Among 9 crystals with the Heusler structure, a crystal with a bulk modulus of 81.17 GPa within 4.00 GPa is sought. The candidates are calculated one after another with r2SCAN in GPAW.

For each candidate, the mean nearest-neighbour distance obtained in earlier calculations is given in the table below.

| candidate | mean nearest-neighbour distance (Å) |
|---|---|
| LiPd2Ge | 2.61 |
| Ca2LiIn | 3.34 |
| LiZn2Rh | 2.59 |
| Li2InAg | 2.80 |
| Li2CdGe | 2.77 |
| MnCo2Ge | 2.47 |
| LiGa2Au | 2.74 |
| LiPd2Sb | 2.74 |
| LiNi2Ge | 2.44 |

Earlier results indicate that, within crystals with the Heusler structure, the bulk modulus mostly falls as the mean nearest-neighbour distance rises: those with a larger mean nearest-neighbour distance have a lower bulk modulus. The search was directed on this basis. For LiPd2Ge, the first crystal calculated, the bulk modulus comes out as 134.98 GPa. This result is too high, so a crystal with a larger mean nearest-neighbour distance is taken next: Li2InAg, with a mean nearest-neighbour distance of 2.80 Å. It gives 40.08 GPa. The value is too low, and LiGa2Au, having a smaller mean nearest-neighbour distance of 2.74 Å, is therefore examined. It gives 81.02 GPa. The target of 81.17 GPa is reached within the tolerance, and the search was completed after three runs with this crystal.